Biaxial strain in the (001) plane and the strain normal to the plane of LiZnP (half-Heusler)

For LiZnP (half-Heusler), which biaxial strain in the (001) plane gives a strain normal to the plane of -0.986 % within 0.100 %? Calculations with PBE in VASP 6.6.1 decide. Runs can be made only at -2, -1, +1 and +2 %.

First run, at +1 %: -0.514 %.
The value so far is too high. Since a crystal that is stretched in a plane usually gets thinner across it, the next setting is +2 %, on the side this indicates. It gives -1.006 %.
This is within the tolerance, and the search ends.
For exactly -0.986 %, interpolation between runs points to about +1.96 %.